At which biaxial strain in the (110) plane does the mean nearest-neighbour distance of Sn (diamond) reach 2.844 Å, within 0.001 Å? Calculations with r2SCAN in GPAW 26.7.0 answer this. Calculations can be run only at the settings -0.8, 0, +0.8 and +1.6 %, so the answer has to be taken from among these values.

The result of the first run, at 0 %, is 2.837 Å. Here the value is too low, and stretching a crystal usually moves its atoms apart. This points to +0.8 % as the next setting, which yields 2.844 Å. This result, 2.844 Å at +0.8 %, lies within the tolerance, and the search ends after two runs.